**A search over films that contain aluminium for a given ionisation energy**

Among 13 films that contain aluminium, one is sought with an ionisation energy of 5.392 eV, within 0.050 eV. Since each ionisation energy must be calculated with r2SCAN in GPAW, the candidates are taken one by one. The table below lists the band gap of every candidate, taken from earlier calculations.

| candidate | crystal structure | film | band gap (eV) |
|---|---|---|---|
| AlP(110) | zinc blende | 3.9 Å | 2.66 |
| TaAlO4(110) | I4_1md | 4.6 Å | 4.44 |
| AlInSbP(11-20) | R3m | 6.5 Å | 0.67 |
| Al3SbAs2(11-20) | P3m1 | 6.2 Å | 0.43 |
| InAlN2(001) | – | 8 Å, In at the surface | 0.33 |
| GaAlAs2(11-20) | R3m | 8.0 Å | 1.43 |
| Al3InN4(010) | Cm | 8.0 Å | 1.97 |
| Al2InBi2As(010) | Cm | 4.5 Å | 1.52 |
| Al2GaSb2As(100) | Imm2 | 10.7 Å | 0.97 |
| AlB3P2N2(010) | Cm | 7.6 Å | 1.05 |
| AlN(110) | zinc blende | 12.4 Å | 3.29 |
| Al2SbAs(11-20) | P3m1 | 6.3 Å | 0.90 |
| Al4SbAs3(010) | Cm | 6.2 Å | 0.51 |

Since earlier results for films that contain aluminium show that a larger band gap mostly comes with a higher ionisation energy, the candidates are chosen with this in mind.

1. For Al4SbAs3(010), taken first, the result is 5.476 eV.
2. The result exceeds the target. The next candidate therefore has a smaller band gap: Al3SbAs2(11-20) (0.43 eV), which gives 5.363 eV.

This agrees with the target of 5.392 eV within the tolerance, which identifies the crystal sought after two runs.